ZnTe (P6_422): setting the density by biaxial strain in the (11-20) plane

At which biaxial strain in the (11-20) plane does the density of ZnTe (P6_422) reach 6.293 g/cm³, within 0.020 g/cm³? Calculations with PBEsol in VASP answer this. Runs are possible only at -2.4, -1.2, 0, +1.2 and +2.4 %.

The search begins at 0 %, with a result of 6.371 g/cm³. The value so far is too high. Since stretching a crystal usually lowers its density, the next run moves to +2.4 %, which gives 6.188 g/cm³. A straight line through the last two runs reaches the target at about +1.0 %. The nearest available setting, +1.2 %, gives 6.280 g/cm³. Target reached: +1.2 % gives 6.280 g/cm³, close enough to 6.293 g/cm³, after three runs in all.